**Crystals that contain tantalum: locating a crystal with a prescribed density of states near the Fermi level**

We searched 15 crystals that contain tantalum for a crystal whose density of states near the Fermi level equals 0.73 states/eV per atom to within 0.02 states/eV per atom, calculating one candidate at a time with LDA (VWN) in FLEUR. Before the properties were calculated, each structure had been relaxed at the rev-vdW-DF2 level.

The mean atomic mass was already known for every candidate and is listed below.

| candidate | mean atomic mass (u) |
|---|---|
| TaPtTe2S2 (P2/m) | 115.9 |
| Ta2Te (P4/nmm) | 163.2 |
| TaReSe4 (P2/m) | 113.8 |
| TaMoSe4 (P2/m) | 98.8 |
| TiTaTe4 (P-3m1) | 123.2 |
| TiTaSe4 (P-3m1) | 90.8 |
| TaWTe2Se2 (P3m1) | 129.7 |
| TaMoSeS3 (P3m1) | 75.3 |
| TaWTe4 (P-6m2) | 145.9 |
| TiTaS4 (P-3m1) | 59.5 |
| TaS2 (R-3m) | 81.7 |
| TaMoTeSe3 (P3m1) | 106.9 |
| TaMoTe2Se2 (P-6m2) | 115.0 |
| TaCrS4 (P-6m2) | 60.2 |
| TaSn2S6 (P-3m1) | 67.9 |

For crystals that contain tantalum, previous results indicated that a higher mean atomic mass was mostly accompanied by a higher density of states near the Fermi level. This trend was used to choose the next candidate.

The first candidate was TiTaTe4, for which the density of states near the Fermi level came out as 0.63 states/eV per atom. The result was too low, so a crystal with a higher mean atomic mass was chosen next: TaWTe4, with a mean atomic mass of 145.9 u. It gave 0.56 states/eV per atom. The result for TaWTe4 moved away from the target, against the rule of thumb, so the mean atomic mass did not determine the outcome by itself. The search continued. Since the value fell short of the target, the next candidate had a higher mean atomic mass. This was Ta2Te (163.2 u), which gave 0.72 states/eV per atom. With this result, the crystal that was looked for had been found.